Matching a target Debye temperature within a set of crystals that contain nickel

To find a crystal with a Debye temperature of 304.5 K (tolerance 7.0 K) among 9 crystals that contain nickel, we calculated candidates individually with SevenNet-l3i5 in SevenNet 0.13.0.

For each candidate, the table below lists the volume per atom from earlier calculations.

| candidate | volume per atom (Å³) |
|---|---|
| In2Ni6BiSb (Pmm2) | 16.28 |
| CoNi2Pt (Pmmm) | 12.21 |
| Co2Ni3Si10 (Immm) | 13.03 |
| Al7Co4NiPt2 (Pm) | 12.58 |
| CoNiW2Si2 (R-3m) | 14.64 |
| VNiSi (half-Heusler) | 13.67 |
| Co2NiRh (P3m1) | 11.92 |
| TiNi2IrSi4 (Pm) | 12.93 |
| NiSnO3 (R3c) | 11.41 |

In earlier results for crystals that contain nickel, those with a larger volume per atom were mostly found to have a lower Debye temperature, and the candidates were selected accordingly.

We began with In2Ni6BiSb, whose Debye temperature comes out as 203.8 K.

The result falls short of the target. Moving to a smaller volume per atom, we calculated CoNiW2Si2 (14.64 Å³) and obtained 239.4 K.

Assuming a linear relation between the last two points, the target corresponds to a volume per atom of roughly 11.64 Å³. Among the candidates left, NiSnO3 is closest at 11.41 Å³, and it yields 476.1 K.

From the last two results, a straight line meets the target at a volume per atom of roughly 13.75 Å³. Among those left, VNiSi is nearest with 13.67 Å³, and its result is 424.9 K.

With the results in hand and the search rule applied, the wanted crystal is expected to have a volume per atom between 13.67 Å³ and 14.64 Å³. Among the candidates not yet tried, none lies in that range, and the search therefore ends here. The closest value was found for CoNiW2Si2, namely 239.4 K.